At which pressure does the lattice parameter b of TaNb3S8 (Imm2) reach 23.38 Å, within 0.06 Å? Answered by r2SCAN+D3(BJ) calculations in VASP 6.6.1. Choice of setting is restricted to 0, 1.5, 3 and 4.5 GPa.

First run at 0 GPa: 23.95 Å. Value too high. Because pressure usually shortens the lattice parameters, the search moves to 3 GPa. Result: 23.00 Å. By a linear estimate the target lies at about 1.8 GPa. Next run at 1.5 GPa, the nearest setting: 23.40 Å. This lies within tolerance. No further runs are needed.